At which thickness of a film with (11-20) faces does the electron affinity of Zn2CdO3 (P3m1) come to 4.95 eV, within 0.02 eV? Calculations with PBE in VASP answer this. The data set covers 5.1, 6.7, 8.4 and 10.1 Å and no intermediate settings.

A first calculation at 5.1 Å yields 4.57 eV. A first run at the edge of the range gave a value that was too low. Because settings remain on one side only, 8.4 Å is tried next. It gives 4.87 eV.

Still short of the target, though in the right direction. Going on to 10.1 Å gives 4.96 eV. That result is close enough to 4.95 eV, and the search stops after three runs.